We seek the pressure at which InCuO2 (P4mm) has a density of states near the Fermi level of 0.285 states/eV per atom, to within 0.007 states/eV per atom, and determine it with PBE calculations in Quantum ESPRESSO 7.5. We are restricted to the settings 0, 2, 4 and 8 GPa, since these are the only ones for which calculations can be run.

Starting at 0 GPa, we find 0.375 states/eV per atom. A value that is too high at the very edge of the range leaves only one side to search. Of the settings on that side, 2 GPa comes next. It gives 0.336 states/eV per atom. The last two runs, joined by a straight line, point to roughly 4.6 GPa. At 4 GPa, the nearest available setting, the result is 0.303 states/eV per atom. The last step went the right way but not far enough, so the next run is made further on, at 8 GPa. It gives 0.269 states/eV per atom. No available setting reaches 0.285 states/eV per atom within the tolerance. The target lies between the results for the neighbouring settings 4 GPa and 8 GPa, but neither result is close enough. The closer of the two is 8 GPa, with 0.269 states/eV per atom. A straight line between the two results reaches the target at about 6.1 GPa.